Candidate search for a specified interlayer binding energy among sheets that contain selenium

Calculations with MACE-MPA-0+D3(BJ) in MACE 0.3.16 were run on one candidate at a time to find which of 15 sheets that contain selenium had an interlayer binding energy of 0.529 J/m², within 0.010 J/m².

Values of layer spacing for each candidate, taken from earlier calculations, were as follows.

```
candidate                           form  layer spacing (Å)
SnSe2               parallel, Se over Se               6.70
WSeS                  parallel, S over W               6.24
InSbTe2Se        turned 180°, Te over In               9.64
Ga2TeSe             parallel, Te over Ga               8.09
GaInTeSe      parallel, Se over a hollow               8.55
BiSbTe2Se        turned 180°, Te over Sb              10.10
MoSe2      turned 180°, Se over a hollow               6.41
GaInSeS          turned 180°, Se over Ga               8.16
GaSe             turned 180°, Se over Se               9.00
Bi2Te2Se         turned 180°, Te over Te              11.03
GaInSe2             parallel, Se over Ga               8.34
WTeSe      turned 180°, Se over a hollow               6.57
BiSbTeSe2           parallel, Se over Se              10.65
Sb2Te2Se            parallel, Te over Se              10.83
ScSbTeSe2           parallel, Te over Se              10.50
```

For sheets that contain selenium, earlier results indicated that interlayer binding energy mostly fell as layer spacing rose, with a larger layer spacing giving a lower interlayer binding energy. Candidates were chosen accordingly.

1. The search began with MoSe2, whose interlayer binding energy came out as 0.472 J/m².
2. Being too low, the value called for a crystal with a smaller layer spacing. WSeS, at 6.24 Å, was chosen and gave 0.536 J/m².

This crystal met the tolerance, and the search ended with it. In total, two runs were made.